Calculations with PET-MAD-S 1.6+D3(BJ) in UPET 0.3.1 are used to find out at which biaxial strain in the (0001) plane the strain normal to the plane of Cd2TeSe (R3m) equals 0.98 %, to within 0.20 %. The set of settings for which runs can be carried out is fixed to -2, -1, +1 and +2 %.

The first run, at +1 %, gives -0.89 %. A result that is too low can be corrected with a known relation, namely that a crystal that is stretched in a plane usually gets thinner across it. Following it, the search continues at -2 %, which gives 1.69 %. The last two results define a straight line that reaches the target at about -1.2 %. Since the closest setting available is -1 %, the next run uses it and gives 0.87 %. This result is within the tolerance, so the search ends here.